We look for a crystal with a mean nearest-neighbour distance of 1.9506 Å, give or take 0.0100 Å, among 13 crystals of space group C2 that contain oxygen. The calculations use PET-OMat-S in UPET and are done for one candidate at a time. For each candidate, the mean atomic mass is known in advance. It is listed here.

\begin{tabular}{lr}
\hline
candidate & mean atomic mass (u) \\
\hline
Ti3Se2O4 & 40.62 \\
Li2AlInW4O16 & 47.79 \\
HfSiGe2O8 & 39.99 \\
Na2HfWO6 & 50.43 \\
V2AuRuO7 & 46.54 \\
V4WMoO16 & 33.62 \\
ZrSi3O8 & 25.29 \\
Hf2SnO6 & 63.52 \\
V2MnAuO7 & 42.34 \\
Hf3GeO8 & 61.34 \\
Na4ZrCO6 & 24.27 \\
Ca2ZnCoSi4O12 & 25.44 \\
SiSn2CO8 & 33.79 \\
\hline
\end{tabular}

For crystals of space group C2 that contain oxygen, earlier results suggest that the mean nearest-neighbour distance tends to be larger when the mean atomic mass is higher. We let this guide the search. For the first candidate, SiSn2CO8, we obtain a mean nearest-neighbour distance of 1.5977 Å. The value falls short, which points to a crystal with a higher mean atomic mass. For Hf2SnO6 (mean atomic mass 63.52 u) the calculation yields 1.9464 Å. The result fits the target of 1.9506 Å, so this is the crystal we wanted. In all, the search took two runs.